TiTa2C3 (P-3m1): mean nearest-neighbour distance against biaxial strain in the (11-20) plane

At which biaxial strain in the (11-20) plane does the mean nearest-neighbour distance of TiTa2C3 (P-3m1) reach 2.1605 Å, within 0.0030 Å? Calculations with PBE in VASP answer this. Calculations can be done for -2.25, -1.5, -0.75 and 0 % and for no other setting.

The search begins with a run at 0 %, which gives 2.2119 Å. The current value is too high. The next setting follows from physics, because stretching a crystal usually moves its atoms apart. We choose −1.5 %. It yields 2.1772 Å. A linear estimate from the last two runs points to about −2.22 %. We run at −2.25 %, the closest setting available. The result is 2.1598 Å. The tolerance is met, so the search ends. It took three runs in total.